Tuning the density of HfTi3O8 (P-4m2) by biaxial strain in the (100) plane

For HfTi3O8 (P-4m2), the density depends on the biaxial strain in the (100) plane. Using PBEsol in VASP, we search for the biaxial strain in the (100) plane that gives 5.18 g/cm³, within 0.01 g/cm³. Consider only -1, -0.5, 0, +0.5 and +1 %, since runs at any other setting are not possible here.

A first calculation at 0 % gives 5.21 g/cm³. The value so far is too high. Since stretching a crystal usually lowers its density, the next setting is +1 %. It gives 5.15 g/cm³. Drawing a straight line through the last two results puts the target near +0.50 %. The closest setting available is +0.5 %. It gives 5.18 g/cm³. This meets the target of 5.18 g/cm³ within the tolerance. The search ends after three runs.